Which of 15 crystals of four elements has a formation energy of −2.67 eV/atom, within 0.09 eV/atom? Candidates are calculated one at a time, using WC in SIESTA 5.4.2.

The mean nearest-neighbour distance of every candidate is known from earlier calculations. It is listed below.

```
candidate    structure  mean nearest-neighbour distance (Å)
TaWCN               Cm                                 2.19
ZrTiSiN            R3m                                 2.28
ZrNbPd2Si4          Pm                                 2.51
ScGaBi2O6           R3                                 2.08
Ba2NaReO6        Fm-3m                                 2.13
Sr2TiVO6        P4/mmm                                 2.08
Zn2SiSnAs4         I-4                                 2.44
Mg3CdSe2S2          Cm                                 2.51
Sr2CoNiO5       P4/mmm                                 2.01
ZrRuSiN            R3m                                 2.23
Hg2PbTeSe2        Immm                                 2.86
GaIn3Te2Se2       F222                                 2.89
Ba2LaAsO6        Fm-3m                                 2.15
NaLiCu2Se2        P4mm                                 2.64
Hf2GeSnO8         Cmm2                                 1.99
```

Earlier results for crystals of four elements show a trend. Those with a larger mean nearest-neighbour distance mostly have a higher formation energy. This guides the choice.

GaIn3Te2Se2 is calculated first. It gives −0.32 eV/atom.

Too high. ZrRuSiN, with a smaller mean nearest-neighbour distance of 2.23 Å, comes next. It yields −0.62 eV/atom.

The result exceeds the target. So the search moves to a smaller mean nearest-neighbour distance, picking Hf2GeSnO8 (1.99 Å). The result is −2.65 eV/atom.

This is the crystal that was looked for. The search took three runs.